The minimum direct gap of GaAl3As4 (R3m) should come to 1.151 eV, within 0.010 eV. I search over the biaxial strain in the (0001) plane, with PBEsol in VASP 6.6.1. I can only run the calculation at -3, -2, -1 and 0 %.

At −3 % the result is 1.362 eV. Since the first run sat at an extreme setting and gave too high a value, only one direction is left to search. The next run used −1 %. It gave 1.250 eV. Drawing a straight line through the last two results, I expect the target at about +0.8 %. At 0 %, the nearest setting, the result is 1.157 eV. That is within the tolerance, so I stop here.